## Finding a target mean nearest-neighbour distance among crystals of space group Pn-3m

Question: which of 12 crystals of space group Pn-3m has a mean nearest-neighbour distance of 2.655 Å, within 0.040 Å? Mean nearest-neighbour distance was calculated one candidate at a time with LDA in CP2K. Candidates with their known mean atomic mass:

\begin{tabular}{lr}
\hline
candidate & mean atomic mass (u) \\
\hline
Cu2O & 48 \\
Sn3P2 & 84 \\
Cd3P2 & 80 \\
Cd3Sb2 & 116 \\
Hg3Sb2 & 169 \\
Mg3Bi2 & 98 \\
Mg3As2 & 45 \\
Ag2O & 77 \\
Mg3Sb2 & 63 \\
Zn3P2 & 52 \\
Hg3Bi2 & 204 \\
Cu2Se & 69 \\
\hline
\end{tabular}

The choice is guided by earlier results for crystals of space group Pn-3m, where a higher mean atomic mass mostly came with a larger mean nearest-neighbour distance. I started with Cd3Sb2. Result: 2.886 Å. The result is too high. Sn3P2, whose mean atomic mass is 84 u and so lower, gives 2.795 Å. Above target, so the next candidate has a lower mean atomic mass: Cu2Se at 69 u. It gives 2.217 Å. Linear estimate from the last two points: mean atomic mass about 80 u. Nearest candidate left: Cd3P2 at 80 u. Result: 2.649 Å. That is close enough to 2.655 Å to be within the tolerance, so this crystal is the one sought.